Target: a static permittivity of 18.99 for MgZn2O3 (P-3m1), within 0.30. Variable: pressure. Method: PBE in the unnamed code. Runs are available only at 0, 3, 6, 9 and 12 GPa.

First run, at 0 GPa: 22.93.

Run one sat at the edge of the available settings and came out too high. With one side left to search, 6 GPa is next. Result: 18.90.

This meets the target of 18.99 within tolerance, so no further runs are needed.

By interpolation, the value 18.99 is reached at about 5.87 GPa.